**Choosing the pressure that gives CaZn2O3 (P3m1) a wanted lattice parameter c**

The task is to find the pressure that gives CaZn2O3 (P3m1) a lattice parameter c of 8.32 Å. The result may differ from the target by 0.01 Å. Each run uses PET-OMat-S in UPET 0.3.1. Calculations are available only at 0, 3, 6 and 12 GPa.

The first run is at 0 GPa. It gives 8.39 Å. The current value is too high. From physics, pressure usually shortens the lattice parameters. The search therefore moves to 6 GPa. This run gives 8.26 Å.

Drawing a straight line through the last two results gives about 3.2 GPa for the target. The nearest setting available is 3 GPa. It yields 8.32 Å. This is within the tolerance of the target. The search stops here.